# Finding a crystal with the right effective hole mass among crystals of space group Fdd2

Here there are 11 crystals of space group Fdd2, and the goal is the one whose effective hole mass comes to 0.8 mₑ, within 0.1 mₑ. Each candidate is calculated separately with r2SCAN, using VASP 6.6.1.

From earlier calculations we already know the band gap of each candidate, which is listed here:

| candidate | band gap (eV) |
|---|---|
| Au2O3 | 1.22 |
| As2O3 | 4.00 |
| Sr3Sb4 | 0.50 |
| ZrP2S6 | 2.41 |
| ZnPCN | 2.00 |
| TiP2S6 | 1.67 |
| Sb2O3 | 3.49 |
| In2O3 | 1.18 |
| HfP2S6 | 2.72 |
| Ba3P4 | 0.68 |
| P2Se5 | 0.84 |

Among earlier results for crystals of space group Fdd2, those with a larger band gap mostly have a larger effective hole mass, so that is what guides the choice here. First up is ZrP2S6, which gives 1.6 mₑ. The result is too high, so a crystal with a smaller band gap comes next: Sr3Sb4, with a band gap of 0.50 eV. It gives 0.8 mₑ. This is the one we wanted, and the search ends after two runs.